## Lattice parameter a of Sc3Al3Ga5BN12 (P31m) as a function of share of Ga replaced by In

This section describes a search for the share of Ga replaced by In that brings the lattice parameter a of Sc3Al3Ga5BN12 (P31m) to 5.673 Å, within a tolerance of 0.010 Å. All runs used r2SCAN in the unnamed code. Only the settings 0, 40, 60, 80 and 100 % are accessible in these calculations.

The first run, at 100 %, gives 5.789 Å. Because the first run was made at an extreme setting and its value came out too high, the search can move in one direction only. With 80 %, the result is 5.735 Å.

A straight line through the last two runs reaches the target at about 57 %. The nearest available setting is 60 %, which gives 5.676 Å. The result falls within the tolerance, which completes the search after three runs.